### Tuning the mean nearest-neighbour distance of ZrTiO4 (I-4m2) through the biaxial strain in the (001) plane

I wanted to find the biaxial strain in the (001) plane at which ZrTiO4 (I-4m2) has a mean nearest-neighbour distance of 1.9988 Å (tolerance 0.0006 Å), so I ran UPET with PET-OMat-S+D3(BJ) at several settings. Any run I do has to be at one of -1, 0, +1 and +2 %, as no other settings are possible.

I started at 0 % and got 1.9914 Å.

The value so far was too low. Since stretching a crystal usually moves its atoms apart, I knew which side to go to, and the next run at +2 % gave 1.9987 Å.

That meets the target: at +2 % the value is 1.9987 Å. It took two runs in all.